Using LAK in VASP, I searched for the biaxial strain in the (001) plane that brings the minimum direct gap of ZrHfO4 (P-4m2) to 4.8 eV, within 0.1 eV. The geometries were relaxed with PBE in a separate step before I ran these calculations. The available settings are 0, +1.2, +2.4 and +3.6 %. No runs are possible between or beyond these values.

The search began at 0 %, with a result of 5.0 eV.

The first run, made at the limit of the available settings, produced a value that was too high. All remaining candidates therefore lay on one side of it, and of these I took +1.2 %, which gave 4.8 eV. Since this lies within the tolerance, no further runs were needed. The search took two runs in total.